Picking a crystal with a given phonon-limited resistivity at 300 K from crystals of space group P4/nmm that contain silicon

Which of these 13 crystals of space group P4/nmm that contain silicon reaches a phonon-limited resistivity at 300 K of 17.2 μΩ cm (within 1.0 μΩ cm)? We check one candidate after another with PBEsol calculations in the unnamed code.

Here is the Drude plasma energy of each candidate, taken from earlier calculations.

\begin{tabular}{lr}
\hline
candidate & Drude plasma energy (eV) \\
\hline
ScTiSi & 2.80 \\
TaSiP & 2.67 \\
ZrTaSi & 4.15 \\
NaCdSi & 4.60 \\
VSiGe & 4.51 \\
RuSiGe & 3.43 \\
TaSiGe & 5.52 \\
LaRuSi & 3.58 \\
ZrTiSi & 3.72 \\
TaSiSb & 2.59 \\
HfTiSi & 3.86 \\
TiVSi & 3.83 \\
WSiGe & 2.78 \\
\hline
\end{tabular}

The choice is guided by a trend seen in earlier results for crystals of space group P4/nmm that contain silicon: the ones with a higher Drude plasma energy mostly have a lower phonon-limited resistivity at 300 K.

Starting with ZrTiSi, we get 35.9 μΩ cm. That is too high. The next candidate, TaSiGe, has a higher Drude plasma energy (5.52 eV) and gives 10.4 μΩ cm. To bring the value up, we choose a crystal with a lower Drude plasma energy, namely NaCdSi (4.60 eV). The result is 16.6 μΩ cm. So this crystal matches within the tolerance, and the search stops here.